Target: a lattice parameter c of 3.9350 Å ± 0.0030 Å for AuPd2 (Cmcm). Setting varied: pressure. Method: EAM in LAMMPS. Runs are available only at 0, 2, 4 and 8 GPa.

A first calculation at 8 GPa yields 3.9085 Å. The current value is too low, and pressure usually shortens the lattice parameters. This points to 2 GPa as the next setting. It gives 3.9468 Å. A linear estimate from the last two runs puts the target near 3.8 GPa. The closest setting available is 4 GPa, and it yields 3.9333 Å. The run at 4 GPa gives 3.9333 Å, which meets the target. In total, three runs were needed.